## Locating, among crystals of two elements, a crystal of given Young's modulus

The question here is which of 12 crystals of two elements has a Young's modulus of 186 GPa, to within 7 GPa. I calculated the Young's modulus of the candidates one after another with PET-OMat-S+D3(BJ), using UPET. Earlier calculations provide the mean nearest-neighbour distance for each of the candidates. These values are collected in the table below.

```
candidate,mean nearest-neighbour distance (Å)
HgSe (Pnma),2.5379
GaN (wurtzite),1.9538
SnI4 (P-43m),2.7037
MgTe2 (Pa-3),2.8221
GaF3 (R-3c),1.9191
Ga2S3 (P-3m1),2.4055
HfO2 (P4_2/nmc),2.0589
BaSe3 (P4/mbm),2.8608
CdSe (zinc blende),2.6515
Sc2Se3 (R-3m),2.6413
InSe (P6_3mc),2.6630
Ge3N4 (P6_3/m),1.8419
```

Among crystals of two elements, a larger mean nearest-neighbour distance has in earlier calculations mostly gone together with a lower Young's modulus, and I relied on this to choose the next candidate. The first candidate was GaN, for which I obtained a Young's modulus of 284 GPa. The result lies above the target, which calls for a larger mean nearest-neighbour distance. I took Ga2S3, at 2.4055 Å, and its calculation gave 81 GPa. A straight line through the last two results puts the target at a mean nearest-neighbour distance of about 2.1719 Å. Of the remaining candidates, HfO2 comes closest, at 2.0589 Å, and it gave 191 GPa. This agrees with 186 GPa within the tolerance, so no further candidates needed to be examined.